At which biaxial strain in the (0001) plane does the mean nearest-neighbour distance of PtBiSb (R3) reach 2.6948 Å within 0.0010 Å? Determined by calculations with PBEsol in VASP 6.6.1. Only the settings -1.5, -1, -0.5 and 0 % are available for runs.

Run 1 at 0 %: 2.7054 Å. Current value: too high. Because stretching a crystal usually moves its atoms apart, the search moves to −1 % and obtains 2.6910 Å.

The target lies between the results at −1 % and 0 %, so next −0.5 %: 2.6983 Å. No setting meets the target of 2.6948 Å. The neighbouring settings −1 % and −0.5 % bracket it, but neither is within tolerance. Closest is −0.5 % with 2.6983 Å. A linear interpolation reaches the target at about −0.74 %.